Out of 10 films with (11-20) faces that contain oxygen, which has an ionisation energy of 5.0 eV, within 0.1 eV? I computed candidates one after another with PBE in the unnamed plane-wave code.

Here are the candidates with their mean nearest-neighbour distance, taken from earlier calculations:

```
candidate         crystal structure                    film  mean nearest-neighbour distance (Å)
ScAlMgO4(11-20)                 R3m                   8.2 Å                                1.911
CaSb2O6(11-20)                P-31m                   8.0 Å                                2.006
In2CO(11-20)                    R3m                   3.7 Å                                2.114
ZnHgO2(11-20)                  P3m1                   6.8 Å                                1.950
InCuO2(11-20)                  R-3m                   8.4 Å                                1.917
MgZn3O4(11-20)                 R-3m                   7.6 Å                                2.052
Cs2O(11-20)                    R-3m                   8.5 Å                                2.664
MgZnO2(11-20)                  P3m1                   6.6 Å                                1.924
BaSr2CaO4(11-20)                  –  8 Å, Ca at the surface                                2.356
WO3(11-20)                   P6/mmm                  12.4 Å                                1.910
```

Going by past results for films with (11-20) faces that contain oxygen, those with a larger mean nearest-neighbour distance mostly show a lower ionisation energy, and the candidate is chosen accordingly. First candidate CaSb2O6(11-20), result 7.1 eV. Since the value is too high, the next candidate is BaSr2CaO4(11-20), whose mean nearest-neighbour distance is larger (2.356 Å). Result: 3.4 eV. As the value fell short of the target, In2CO(11-20), whose mean nearest-neighbour distance is smaller at 2.114 Å, was calculated next and gave 5.0 eV. So this one matches 5.0 eV, and the search ends here.